The goal is a uniaxial stress of 1.5 GPa for Ba3ZrTi2O9 (Pmm2), within 0.3 GPa, by adjusting the strain along [001] under uniaxial stress. The runs below were done with r2SCAN in VASP 6.6.1. Runs can be set up at -2, -1, +1 and +2 %, but not at any setting other than these.

I started at +2 %, which gives 2.7 GPa.

So far the result is too high, and because more stretching needs more tensile stress, the search moves to +1 %. That run gives 1.5 GPa.

That counts as a match for the target, and the search is finished after two runs.